## Tuning Pb6SeS5 (C2/m) to a wanted lattice parameter a by varying the pressure

At what pressure does Pb6SeS5 (C2/m) reach a lattice parameter a of 13.259 Å, to within 0.020 Å? Calculations with PBEsol in GPAW 26.7.0 can settle this. You can't pick an arbitrary value here. Runs are possible only at 0, 2, 4 and 8 GPa.

I started at 2 GPa, which gives 13.115 Å.

At this point the result is too low. The physics helps here: pressure usually shortens the lattice parameters. So 0 GPa is the sensible next step, and it returns 13.256 Å.

That meets the target within the tolerance, and the search ends here.